# Search among crystals of space group P3m1 for a crystal with a specified mean nearest-neighbour distance

To identify a crystal with a mean nearest-neighbour distance of 2.570 Å (tolerance 0.030 Å) among 13 crystals of space group P3m1, PBE calculations were run in VASP for one candidate at a time. The table below lists the mean atomic mass, known in advance for each candidate.

| candidate | mean atomic mass (u) |
|---|---|
| Cd5HgTe4Se2 | 119.25 |
| SrGaSiH | 46.61 |
| NiAgPdSn | 97.92 |
| KTiTlF6 | 45.04 |
| Zn5HgTe4Se2 | 99.65 |
| SiPbC2 | 64.83 |
| Al8P3N5 | 23.68 |
| Zn5Hg3S8 | 74.07 |
| PdPtPbSb | 157.62 |
| Ga2InSbN2 | 67.34 |
| ZnCoTe2 | 94.88 |
| MgHg7O8 | 97.28 |
| Sc3AlIn2N6 | 39.63 |

For crystals of space group P3m1, previous results indicated that a higher mean atomic mass was mostly accompanied by a larger mean nearest-neighbour distance. This trend was used to choose the next candidate.

Starting with Zn5HgTe4Se2, we obtained 2.606 Å.

The next candidate, ZnCoTe2, was chosen for its lower mean atomic mass of 94.88 u, because the previous value was too high. It gave 2.575 Å.

This crystal was therefore the one sought, and the search ended.